## Which of the crystals that contain gallium meets the density target

This search goes through 11 crystals that contain gallium, one at a time, until one shows a density of 5.00 g/cm³ within 0.10 g/cm³. Method: LDA in CP2K 2026.2.

The table gives the mean atomic mass of each candidate, known in advance.

| candidate | mean atomic mass (u) |
|---|---|
| Al3Ga2InP6 (P31m) | 43 |
| AlGaInN3 (Cm) | 42 |
| GaB5As6 (Pmm2) | 48 |
| Ga4In2Sb5N (P3m1) | 94 |
| Zn2GaAgS4 (I-42m) | 55 |
| GaInTeSe (Ima2) | 98 |
| GaB5P2N4 (P3m1) | 20 |
| GaAl3As4 (P-43m) | 56 |
| GaIn2As3 (Imm2) | 87 |
| GaTlTeSe (P-6m2) | 120 |
| Al2Ga2AsN3 (Pm) | 39 |

For crystals that contain gallium, earlier calculations found a higher density mostly where the mean atomic mass is higher. The next candidate is picked on that basis.

1. First candidate: GaB5As6, with a density of 5.46 g/cm³.
2. That is too high, so the next candidate should have a lower mean atomic mass: Al2Ga2AsN3, with 39 u, which gives 4.93 g/cm³.

That matches the target of 5.00 g/cm³ within the tolerance. Search done after two runs.